The aim of this experiment is to find the biaxial strain in the (100) plane at which Fe5Ni2Pt3 (P4/mmm) has a maximum atomic spin moment of 2.749 μB, with a tolerance of 0.004 μB. The runs use PBEsol in VASP 6.6.1. The possible settings for a run are limited to -4.5, -3, -1.5 and 0 %, so the answer has to be found among these values.

A first calculation at 0 % returns 2.782 μB.

The value obtained at the extreme setting used first is too high. This leaves only the settings on one side to be examined, beginning with -3 %, for which the calculation gives 2.723 μB.

From the last two results a linear estimate of -1.7 % follows. The nearest available setting to this is -1.5 %, which gives 2.748 μB.

The deviation from the target is now within the tolerance. The search therefore ends after three runs.